At what strain along [0001] under uniaxial stress does the uniaxial stress of Al2GaInO6 (R3) reach 4.314 GPa, within 0.600 GPa? Calculations with SevenNet-l3i5 in SevenNet answer this question. Runs are possible at -2.4, -1.2, +1.2 and +2.4 % and at no other setting.

At −2.4 %, the calculation yields −6.458 GPa. The value so far is too low. It is known that more stretching needs more tensile stress. The next setting is therefore −1.2 %, on the side this points to. It gives −3.234 GPa.

A linear estimate from the last two runs puts the target near +1.6 %. We run at +1.2 %, the closest available setting, and obtain 3.183 GPa. The value moved toward the target without reaching it. We therefore go on to +2.4 %, which yields 6.367 GPa. The results for +1.2 % and +2.4 % enclose the target of 4.314 GPa. These two settings are adjacent among those available. Neither is close enough to the target. The better of the pair is +1.2 %, at 3.183 GPa. A straight line through both results crosses the target at roughly +1.6 %.

For reference, the next table records every run in this section. The rows follow the order in which the runs were made.

| strain (%) | uniaxial stress (GPa) |
|---|---|
| −2.4 | −6.458 |
| −1.2 | −3.234 |
| 1.2 | 3.183 |
| 2.4 | 6.367 |